# Screening crystals of space group Pmm2 for a target longitudinal speed of sound

Which of 12 crystals of space group Pmm2 has a longitudinal speed of sound of 3.4 km/s, within 0.1 km/s? The longitudinal speed of sound is calculated for one candidate at a time, with MACE-MPA-0 in MACE. For each candidate, earlier calculations provide the mean nearest-neighbour distance. These values are given in the table.

```
candidate     mean nearest-neighbour distance (Å)
Mg6Te2SeS3                                  2.572
Fe2CoNi4Pt                                  2.517
CdHgSeS                                     2.625
Ba2LaCu2BiO7                                2.241
MnFe2Co3Ni6                                 2.495
Ti3NbO8                                     1.891
GaIn3SbAs3                                  2.630
TiTaCo5Ru                                   2.562
TaNbCo5Ru                                   2.589
ZrHf2NbN4                                   2.225
AlAg6Sn                                     2.894
Al8Co3Ni2Cu3                                2.483
```

We choose candidates using a trend in earlier results for crystals of space group Pmm2. In these, the longitudinal speed of sound is mostly lower when the mean nearest-neighbour distance is larger. For TaNbCo5Ru, the first candidate, the calculated longitudinal speed of sound is 5.9 km/s. Since the value is too high, we move to a larger mean nearest-neighbour distance. The candidate is AlAg6Sn (2.894 Å), which gives 3.4 km/s. This crystal meets the target. The search took two runs.